Among 16 crystals that contain boron, one with a bulk modulus of 73.9 GPa, within 9.0 GPa, was sought by calculating candidates in sequence with UPET 0.3.1 and PET-OMAD-S. The formation energy of each candidate is known from earlier calculations and is listed in the following table.

```
candidate	formation energy (eV/atom)
Al2In3BN6 (P31m)	-0.4252
Sc6SnB2Sb (P4/mmm)	-0.6725
GaBAs2 (P3m1)	0.0363
Ga3InB2Sb6 (P3m1)	0.2195
GaBSbP (R3m)	-0.0526
Ga3In4BSb8 (P3m1)	0.0458
MoB (I4_1/amd)	-0.5574
NbMo2B6 (R-3m)	-0.4823
Re3WB8 (Imm2)	-0.4474
GaB4P2N3 (R3m)	-0.4235
AlB2SbP2 (I-4m2)	-0.0375
Ga3InB2As6 (P3m1)	0.0322
Al6GaBN8 (P-42m)	-1.2526
LuMgAgB6 (Amm2)	-0.0757
AlBSb2 (R3m)	0.3062
Al6Ga4InBSb12 (Cm)	-0.0451
```

Among crystals that contain boron, a higher formation energy has mostly gone with a lower bulk modulus in earlier results. This guided the choice of candidates. I began with Sc6SnB2Sb, which gave 86.0 GPa. The value was too high. MoB has a higher formation energy (-0.5574 eV/atom) and gave 282.8 GPa. MoB did not follow the expected trend, and its result lies further from the target. Factors other than the formation energy evidently play a part. To bring the value down, I chose AlBSb2, whose formation energy is higher at 0.3062 eV/atom. Its result was 65.2 GPa. With this result inside the tolerance, this crystal is the one sought, found after three runs.